Which of 13 crystals that contain germanium has a band gap of 1.45 eV, within 0.10 eV? Candidates are calculated one at a time with PBE+D3(BJ) in ABINIT. For all candidates, the mean atomic mass is known in advance, as listed below.

| candidate | mean atomic mass (u) |
|---|---|
| GeSnS4 (P2/m) | 53.3 |
| HgGeN2 (P-6m2) | 75.3 |
| SiGeN2 (P3m1) | 32.2 |
| GeBi2I2 (R-3m) | 148.9 |
| Ge2SeS3 (P3m1) | 53.4 |
| ZnGeN2 (P-6m2) | 41.5 |
| GeSe2 (Ibam) | 76.9 |
| Ge2CO2 (I-4m2) | 37.9 |
| GeC (P6_3/mmc) | 42.3 |
| GaGeTe (R-3m) | 90.0 |
| GeC7 (P-43m) | 19.6 |
| GeSnSeS3 (P3m1) | 61.1 |
| Cs2GeF6 (Fm-3m) | 50.3 |

Among crystals that contain germanium, a higher mean atomic mass mostly goes with a smaller band gap. This is known from earlier results. We use it to choose the next candidate. The search starts with GeC, which gives 1.00 eV. Too low a result calls for a lower mean atomic mass. The candidate SiGeN2, at 32.2 u, gives 1.46 eV. The result agrees with the target of 1.45 eV within the tolerance. This crystal is the one looked for.